# The biaxial strain in the (010) plane at which Ti4NbN5 (C2/m) reaches a given density

To find the biaxial strain in the (010) plane at which Ti4NbN5 (C2/m) has a density of 5.964 g/cm³ (within 0.010 g/cm³), calculations were run with PBEsol using SIESTA 5.4.2. The settings covered by the runs are -1, 0, +1 and +2 %. No other settings can be checked with this data.

A first run is made at 0 %. It gives 6.125 g/cm³.

The current value is too high, and stretching a crystal usually lowers its density. The search therefore moves to +2 %, which gives 5.967 g/cm³.

This is within the tolerance, and the search ends after two runs.